For Hg2TeO3 (Pma2), which pressure gives a lattice parameter c of 3.4206 Å within 0.0100 Å? Calculations with PBE+D3(BJ) in VASP 6.6.1 decide. Given: calculations can be carried out at 0, 0.5, 1, 1.5 and 2 GPa and at no intermediate or further setting.

At 0 GPa, the first run gives 3.5468 Å.

It is known that pressure usually shortens the lattice parameters. With the value too high, the search moves to 1 GPa, which gives 3.4162 Å. The result lies within the tolerance around the target 3.4206 Å. The search stops after two runs.